**In-plane stress of Zr2CN (R-3m) as a function of biaxial strain in the (0001) plane**

The aim is to find the biaxial strain in the (0001) plane at which Zr2CN (R-3m) has an in-plane stress of 7.7 GPa, within 0.8 GPa. Method: PBEsol in Quantum ESPRESSO 7.5. The available settings are -1.5, -0.75, +0.75 and +1.5 %, and no others can be run.

The first run, at -0.75 %, gives -4.0 GPa. +0.75 % comes next, because more stretching needs more tensile stress and the value so far is too low. It gives 3.8 GPa.

The last two results, joined by a straight line, hit the target at about +1.50 %. A run at +1.5 %, the nearest setting, gives 7.4 GPa. This meets the target of 7.7 GPa within the tolerance, and the search ends after three runs.